What biaxial strain in the (001) plane gives Zn3CdTe2Se2 (Pm) a volume per atom of 27.05 Å³, within 0.08 Å³? PBEsol calculations in VASP provide the answer. The choice is limited to -2.4, -1.2, 0, +1.2 and +2.4 %, since runs are possible only there.

The search starts at −2.4 %, which gives 25.66 Å³.

−1.2 % comes next and gives 26.02 Å³. It was chosen because the value so far is too low and stretching a crystal usually gives it more volume.

A linear estimate from the last two runs puts the target near +2.2 %. The closest available setting is +2.4 %, which gives 27.20 Å³.

With the target bracketed by −1.2 % and +2.4 %, the next run, at +1.2 %, gives 26.79 Å³.

Between +1.2 % and +2.4 % no further setting exists, although the target of 27.05 Å³ falls between their results. Neither is close enough. +2.4 % comes closest, at 27.20 Å³, and a straight line through both results reaches the target at roughly +2.0 %.